For LiScAg2Cl6 (Fm-3m), the pressure is varied until the mean nearest-neighbour distance lies within 0.01 Å of 2.52 Å. The mean nearest-neighbour distance at each setting is calculated with PBE in ABINIT. Runs are available only at 0, 1.5, 3, 4.5 and 6 GPa.

A first calculation at 0 GPa yields 2.67 Å.

The result so far is too high. Since pressure usually brings the atoms closer together, the next run uses 3 GPa, which gives 2.58 Å.

From the last two runs, a straight line places the target at roughly 5.0 GPa, so the nearest available setting, 4.5 GPa, is run next and gives 2.54 Å.

Moving on in the same direction to 6 GPa gives 2.51 Å.

The result matches the target of 2.52 Å within the tolerance, so the search stops after four runs.